We require a crystal, from 10 crystals that contain phosphorus, whose minimum direct gap is 2.83 eV (tolerance 0.09 eV). Each candidate is calculated in turn with the unnamed code at the PBEsol level. The table below lists the formation energy of every candidate, as obtained in earlier calculations.

```
candidate           formation energy (eV/atom)
AlGa2AsP2 (C222_1)                      -0.421
B3Sb2P (P3m1)                            0.228
GaIn3As2P2 (P-4m2)                      -0.220
Al3SbAsP (Cm)                           -0.349
InP (zinc blende)                       -0.209
Al2InAs2P (P3m1)                        -0.370
Mg2Ge2Sb3P (C2)                         -0.089
Ba2SbPO6 (Fm-3m)                        -2.216
Ge3P2N2 (P2_1/m)                         0.168
LiAsP3HO10 (C2)                         -1.899
```

The selection draws on earlier results for crystals that contain phosphorus, in which a higher formation energy has mostly been accompanied by a smaller minimum direct gap. The first calculation, for Ge3P2N2, yields 0.87 eV. This is below the target, so a crystal with a lower formation energy was chosen next: AlGa2AsP2, whose formation energy is -0.421 eV/atom. It gives 1.36 eV. The last two results, joined by a straight line, point to a formation energy of about -2.188 eV/atom. Ba2SbPO6, with -2.216 eV/atom, is the closest remaining candidate and gives 2.86 eV. This crystal fits the target, and the search stops here.